An elastic constant C11 of 125.5 GPa, to within 10.0 GPa, is wanted from among 15 crystals of space group P-6m2. The elastic constant C11 is worked out in SevenNet with SevenNet-0, one crystal at a time. The table lists the mean nearest-neighbour distance for each candidate, taken from earlier calculations.

\begin{tabular}{lr}
\hline
candidate & mean nearest-neighbour distance (Å) \\
\hline
Mn3Al3Co2 & 2.393 \\
Sc4ZnPb & 2.958 \\
Co4SnP & 2.382 \\
ZrHf4Al3 & 3.041 \\
Gd2GaAu2P & 2.765 \\
Co5Cu & 2.461 \\
TaVCN & 2.042 \\
CoNiRu2 & 2.531 \\
Co4GeSn & 2.420 \\
Ta2SeC & 2.397 \\
YFePt4 & 2.703 \\
Zr3MoN4 & 2.262 \\
TiNb2CN2 & 2.215 \\
InCu2Sb & 2.626 \\
CoNiPd2 & 2.640 \\
\hline
\end{tabular}

For crystals of space group P-6m2, earlier results link a larger mean nearest-neighbour distance with a lower elastic constant C11 in most cases. That trend steers the choice of candidate.

The search starts with TiNb2CN2, whose elastic constant C11 comes out at 454.7 GPa. Too high. The next candidate should have a larger mean nearest-neighbour distance, so ZrHf4Al3 (3.041 Å) is tried. It gives 131.4 GPa. This crystal is the one sought. The search is complete after two runs.